A target minimum direct gap among crystals of space group R3 that contain oxygen

Using LAK in VASP 6.6.1, we calculate the minimum direct gap of 14 crystals of space group R3 that contain oxygen one at a time until one lies within 0.20 eV of 4.56 eV. The geometries used here come from earlier relaxations with PBEsol. Each candidate's mean atomic mass is already available. The table lists it.

```
candidate    mean atomic mass (u)
Cd2GeSnO6                    51.2
Li2TaVO6                     34.2
ScAl2BiO6                    40.4
Sc2AlInO6                    32.8
Cd2GePbO6                    60.1
GaInO3                       46.5
NaTi2BiO6                    42.4
ScGaO3                       32.5
Y2ScBiO6                     52.8
Y3Sc2In3O12                  44.7
Li7SbO6                      19.0
Na2ZrMoO6                    32.9
Cd2SiGeO6                    42.2
KLiBi2O6                     56.0
```

The search is guided by earlier results for crystals of space group R3 that contain oxygen: where the mean atomic mass is higher, the minimum direct gap is mostly smaller.

The search begins with ScGaO3, which gives 4.87 eV.

The result exceeds the target. We pick a crystal with a higher mean atomic mass, Li2TaVO6 at 34.2 u, and obtain 2.92 eV.

The value is too low. Sc2AlInO6, with a lower mean atomic mass of 32.8 u, comes next and gives 4.53 eV.

The search ends with this crystal, which meets the target after three runs.